The task is to find which of 9 crystals that contain bromine has a band gap of 5.053 eV, within 0.200 eV. The band gap is calculated for one candidate at a time, with LAK in VASP 6.6.1. Atomic positions and cells were relaxed beforehand with r2SCAN. The table below lists the known mean atomic mass of each candidate.

| candidate | mean atomic mass (u) |
|---|---|
| K3MoBr6 (Fm-3m) | 69.3 |
| K2BrCl (C2/m) | 48.4 |
| Cs2GeSnBr6 (P4/mmm) | 93.7 |
| Pb2CBr2O3 (P4/mbm) | 79.3 |
| KLiSn4Br10 (I422) | 82.5 |
| Li2BrCl (P4/mmm) | 32.3 |
| BBr3 (P6_3/m) | 62.6 |
| Na2TaBr6 (Fm-3m) | 78.5 |
| Li2BrCl (Imma) | 32.3 |

Among crystals that contain bromine, a higher mean atomic mass mostly goes with a smaller band gap. The search uses this to pick candidates.

The first candidate is K3MoBr6. Its band gap comes out as 2.660 eV.

This is below the target. The next crystal is K2BrCl, whose mean atomic mass of 48.4 u is lower. It gives 5.121 eV.

At 5.121 eV, K2BrCl is within the tolerance. The search stops here.